## Change in volume per atom of Co2NiSi6 (P-3m1) and the pressure required for a given value

This entry determines, by calculations with MACE-MPA-0 in MACE, the pressure that brings the change in volume per atom of Co2NiSi6 (P-3m1) to -2.9 % within 0.1 %. Runs can be performed only at 2, 4, 6 and 8 GPa.

At 2 GPa, the starting point, the result is -1.0 %. At the extreme setting used first, the value was too high. This leaves only the settings on one side to be tried. The run at 6 GPa gives -2.9 %. The result meets the target within the tolerance, and the search stops here, after two runs.